We want the Fermi velocity of Al2Cu (CdI2 type) to come to 9.967 ×10⁵ m/s, within 0.005 ×10⁵ m/s, and ask which strain along [1-100] under uniaxial stress achieves this. The answer comes from PBE calculations in Quantum ESPRESSO. We did not relax the structures with the same method: that step had already been done with PBEsol. We can carry out runs at 0, +0.5, +1 and +1.5 % and at no other settings.

The first run, at 0 %, gives 10.068 ×10⁵ m/s. An extreme setting was used first, and it produced a value above what we want. The search can only go one way from there. The next run, with +1 %, gives 10.017 ×10⁵ m/s.

We moved in the right direction, but too little. The next run, further on at +1.5 %, gives 9.970 ×10⁵ m/s. This result lies within the tolerance, which completes the search.